At which thickness of a film with (010) faces does the band gap of Cd4Te2SeS (Cm) reach 1.43 eV, within 0.04 eV? We answer this with a series of PBEsol calculations in GPAW. Only the settings 4.4, 6.6, 8.8 and 11 Å were available for the calculations, and any answer must be drawn from them.

The first run, at 11 Å, gives 1.16 eV.

With the first run at a limit of the range and its value too low, the search could move in one direction only. It turned next to 6.6 Å, and the result was 1.46 eV.

The value is therefore acceptable, and the search concludes after two runs in total.